The aim was to find, among 16 crystals that contain iodine, a crystal with a minimum direct gap of 1.60 eV within 0.10 eV. Calculations used PBEsol in FLEUR MaX-R8.1, one candidate after another. Structural relaxation had been done with r2SCAN before these calculations.

For each candidate, the table gives the known mean atomic mass.

| candidate | structure | mean atomic mass (u) |
|---|---|---|
| CsGeI2Br | Pmmm | 107.85 |
| RbICl2 | R-3m | 70.82 |
| Li3ICl2 | I4/mmm | 36.44 |
| CsIO3 | R3m | 61.56 |
| KICl2 | R-3m | 59.22 |
| NaCuI2 | R-3m | 85.08 |
| CsPbICl2 | P4/mmm | 107.58 |
| Rb2PtI6 | Fm-3m | 125.27 |
| Na2AgI3 | P-3m1 | 89.09 |
| Cs2TeI6 | Fm-3m | 128.31 |
| Cs2PtI6 | Fm-3m | 135.81 |
| CsICl2 | R-3m | 82.68 |
| TlAgI2 | I4/mcm | 141.51 |
| Cs2HfI6 | Fm-3m | 133.97 |
| KGeI3 | cubic perovskite | 98.49 |
| TlPbI3 | cubic perovskite | 158.46 |

We guided the choice by a trend seen in earlier results for crystals that contain iodine. Those with a higher mean atomic mass mostly show a smaller minimum direct gap.

We began with KICl2, which gives 2.36 eV.

The result exceeds the target. NaCuI2, with its higher mean atomic mass of 85.08 u, gives 1.52 eV.

This is the crystal that was sought.